Finding the biaxial strain in the (001) plane that gives AlGa2As3 (Imm2) a chosen volume per atom

Which biaxial strain in the (001) plane gives AlGa2As3 (Imm2) a volume per atom of 21.77 Å³, within 0.04 Å³? Calculations with PET-OMAD-S+D3(BJ), carried out in UPET, settle this. No settings other than -2, -1, 0, +1 and +2 % can be run.

The initial run is made at 0 % and gives 22.11 Å³.

So far the value is too high. The relevant fact is that stretching a crystal usually gives it more volume. Accordingly, -1 % is tried next. Its result is 21.89 Å³.

The last two runs define a straight line that meets the target at roughly -1.5 %. The setting -2 % lies closest to this. It gives 21.67 Å³.

Between -2 % and -1 % there is no further setting to try. The target of 21.77 Å³ lies between their results, yet both miss the tolerance. The nearer result, 21.67 Å³, belongs to -2 %. A linear estimate puts the crossing at about -1.5 %.